Finding the share of Sr replaced by Ba that gives SrSnO3 (Imma) a chosen lattice parameter b

We want to find the share of Sr replaced by Ba at which the lattice parameter b of SrSnO3 (Imma) comes to 8.100 Å, to within 0.010 Å, and use PBEsol calculations in VASP 6.6.1 for this purpose. The calculations can only be run at the following settings: 0, 25, 75 and 100 %.

At 0 %, the starting point, the result is 8.055 Å. Since the first run, made at the end of the range, gave a value that was too low, every setting that could raise it lies on the same side. We take 75 % next and find 8.209 Å. From a straight line through the two latest points, the target should lie near 22 %. The closest setting available, 25 %, yields 8.104 Å. The result therefore meets the target of 8.100 Å within the tolerance, and we end the search.